## Looking for the right ionisation energy among films with (100) faces

Here we search for an ionisation energy of 4.94 eV, within 0.08 eV, among 13 films with (100) faces. Candidates are calculated one at a time with PBEsol in the unnamed plane-wave code. From earlier calculations we already know the mean nearest-neighbour distance of every candidate. Here they are:

| candidate | crystal structure | film | mean nearest-neighbour distance (Å) |
|---|---|---|---|
| V2CuO6(100) | P-1 | 10.4 Å | 1.71 |
| SnSiO4(100) | I-4 | 5.3 Å | 1.70 |
| Zr5Ti5Se2O18(100) | – | 10 Å, Se at the surface | 1.96 |
| Al4GaSb5(100) | Imm2 | 8.7 Å | 2.65 |
| Mg2InCuS4(100) | I-42m | 5.6 Å | 2.38 |
| Zn2GeSnAs4(100) | I-4 | 5.7 Å | 2.44 |
| Ag2S(100) | P4_32_12 | 4.5 Å | 2.46 |
| KLaHf2O6(100) | I-42m | 5.7 Å | 2.09 |
| CdSn4Se5(100) | I4/m | 18.6 Å | 2.79 |
| In2CuAgS4(100) | I-4 | 8.4 Å | 2.32 |
| AlGa2N3(100) | Imm2 | 7.9 Å | 1.87 |
| MgAg2GeTe4(100) | I-42m | 15.8 Å | 2.65 |
| Pb3O4(100) | Pbam | 10.2 Å | 2.22 |

Among films with (100) faces, earlier results show the ionisation energy mostly falling as the mean nearest-neighbour distance rises: a larger mean nearest-neighbour distance usually means a lower ionisation energy. This guides the search.

Starting with Al4GaSb5(100), we get an ionisation energy of 4.82 eV. Too low. Next is Zn2GeSnAs4(100), whose mean nearest-neighbour distance is smaller, at 2.44 Å. Its result is 4.97 eV. This lies within the tolerance of the target, so we have found our crystal.